To find the strain along [110] under uniaxial stress that gives TiO2 (I4_1/amd) a mean nearest-neighbour distance of 1.9451 Å (within 0.0008 Å), I ran VASP 6.6.1 with PBE at several settings. Keep in mind that the settings are limited to -2, -1, 0, +1 and +2 %.

The starting point was 0 %, which gave 1.9488 Å.

The value so far is too high. We know that stretching a crystal usually moves its atoms apart. So I tried -1 % next. It gives 1.9448 Å.

This lies within the tolerance of the target. The search took two runs.

Between the runs, an interpolation puts exactly 1.9451 Å near -0.93 %.